Which of these 9 crystals that contain aluminium has a minimum direct gap of 1.391 eV, to within 0.040 eV? To find out, we calculate the minimum direct gap for one candidate at a time, using RPBE in Quantum ESPRESSO 7.5. The atomic positions and cell shapes come from an earlier relaxation with PBEsol.

We already know the mean atomic mass of every candidate. It is shown in the table below.

```
candidate,structure,mean atomic mass (u)
Al2GaAs3,I-4m2,58
Al2GaP3,I-4m2,36
Al2GaAs2P,P3m1,51
AlGa2P3,I-4m2,43
Al2GaSb3,I-4m2,81
AlIn4P5,R3m,64
ScAlInN3,Cm,38
Sc2AlInN4,R-3m,36
AlSb,wurtzite,74
```

Earlier results for crystals that contain aluminium show that those with a higher mean atomic mass mostly have a smaller minimum direct gap. We can use this to guide our choice among the candidates. First we take ScAlInN3, for which the minimum direct gap is 2.193 eV. Since the value exceeds the target, the next candidate should have a higher mean atomic mass. The calculation for AlIn4P5, whose mean atomic mass is 64 u, gives 1.097 eV. A straight line through the last two results puts the target at a mean atomic mass of about 57 u. Of the candidates left, Al2GaAs3 comes nearest, with 58 u, and it gives 1.377 eV. We can stop here: this crystal meets the target of 1.391 eV.